Solution: choosing the share of Se replaced by S that gives WMoSe4 (single layer) its wanted band gap

Problem: at which share of Se replaced by S does the band gap of WMoSe4 (single layer) reach 1.710 eV, within 0.010 eV? Calculations with PBE in VASP 6.6.1 answer this. At settings other than 0, 25, 50, 75 and 100 %, no runs are possible.

A first calculation at 50 % yields 1.575 eV.

One run cannot tell which way raises the value, so the next is at 100 %. It gives 1.714 eV. With 1.714 eV at 100 %, the target of 1.710 eV is met after two runs.